The aim is to find the biaxial strain in the (001) plane at which Mo2SbS2 (P2_1/m) has a volume per atom of 18.270 Å³, to within 0.030 Å³. I use PBEsol in VASP 6.6.1. Runs are available at -3, -2, -1 and 0 % and at no other settings.

My first run is at 0 %. It gives 18.451 Å³.

My current result is too high, and stretching a crystal usually gives it more volume. I therefore chose −2 % and obtained 18.055 Å³.

Drawing a straight line through the last two results puts the target near −0.9 %. At −1 %, the nearest setting, I obtain 18.250 Å³.

This result lies within the tolerance of the target, and I stop after three runs.